Target volume per atom for Cr3Ge (Pm-3n): search over biaxial strain in the (001) plane

This search targets a volume per atom of 12.122 Å³, within 0.030 Å³, for Cr3Ge (Pm-3n), varying the biaxial strain in the (001) plane. All runs use PBE in VASP 6.6.1. Runs can be performed at -2, -1, 0, +1 and +2 %, and at no other setting.

Run 1 is made at 0 % and gives 12.022 Å³. It is known that stretching a crystal usually gives it more volume. As the value was too low, the search moved to +1 %, and the result was 12.192 Å³. The search ends without a match. The settings 0 % and +1 % are adjacent, and their results bracket the target of 12.122 Å³, yet both fall outside the tolerance. The closest result, 12.192 Å³, belongs to +1 %. A straight line between the two results meets the target at approximately +0.6 %.